### Which of the films that contain indium has the ionisation energy we need

To find which of 12 films that contain indium has an ionisation energy within 0.08 eV of 4.48 eV, I calculated the candidates in turn with optB88-vdW, using CP2K 2026.2. The atomic positions and cells were taken from a prior PBEsol relaxation.

I already had the band gap of every candidate from previous calculations, listed below.

```
candidate           crystal structure                    film  band gap (eV)
AlInO3(10-10)                P6_3/mmc                   5.6 Å            1.5
Sc2AlIn2N5(010)                  Imm2                   6.8 Å            1.0
AgInTe2(11-20)                   R-3m                   4.2 Å            1.8
ScInO3(001)                      C2/m                  13.1 Å            2.8
InBi(110)                 zinc blende                   9.5 Å            0.2
In5SbP4(100)                    I-4m2                   8.5 Å            0.7
AlInSbAs(11-20)                   R3m                   4.3 Å            1.6
Al3In2B5N10(11-20)                  –  7 Å, In at the surface            0.7
Y4InN5(010)                      Immm                   4.8 Å            1.3
Al3GaIn2N6(10-10)                   –  9 Å, In at the surface            1.2
Al2InP3(100)                    I-4m2                   4.0 Å            2.0
Ga3In2As5(11-20)                  R3m                   8.3 Å            1.0
```

The choice was guided by earlier results on films that contain indium: those with a larger band gap mostly also have a higher ionisation energy.

The first crystal I calculated was AgInTe2(11-20), which gave 5.45 eV.

Too high. Next I took Sc2AlIn2N5(010), whose band gap is smaller (1.0 eV), and got 4.44 eV.

So this one fits, and I did not need to look further.